Target maximum zone-centre phonon frequency without LO shift among crystals of space group P4/mmm that contain oxygen

Which of 15 crystals of space group P4/mmm that contain oxygen has a maximum zone-centre phonon frequency without LO shift of 512.05 cm⁻¹, within 10.00 cm⁻¹? The maximum zone-centre phonon frequency without LO shift is calculated with MACE-MPA-0 in MACE 0.3.16, one candidate at a time.

The table lists the bulk modulus of every candidate, as known from earlier calculations.

\begin{tabular}{lr}
\hline
candidate & bulk modulus (GPa) \\
\hline
Ba2NbCoO6 & 114 \\
LaTiSO2 & 150 \\
RbHf2AlO6 & 146 \\
NaLaTi2O6 & 189 \\
LiAgO & 78 \\
Ba2TaSbO6 & 111 \\
KGdSn2O6 & 152 \\
Ag6IClO2 & 63 \\
Sr3Ta2SnO9 & 140 \\
Ba2NbSbO6 & 105 \\
TiTa3O8 & 266 \\
Ba4CaSn5O15 & 137 \\
SrCaRu2O6 & 172 \\
Ba2MoGeO6 & 135 \\
Ba2ZrRuO6 & 158 \\
\hline
\end{tabular}

Among crystals of space group P4/mmm that contain oxygen, a higher bulk modulus has mostly gone with a higher maximum zone-centre phonon frequency without LO shift in earlier results, and the choice follows this.

The first run, for Ba2ZrRuO6, gives 656.82 cm⁻¹.

Too high, hence Ba2NbSbO6, with bulk modulus 105 GPa, which is lower. It gives 577.56 cm⁻¹.

To come down, the search turns to a lower bulk modulus: LiAgO (bulk modulus 78 GPa) yields 513.32 cm⁻¹.

So this crystal is the one sought.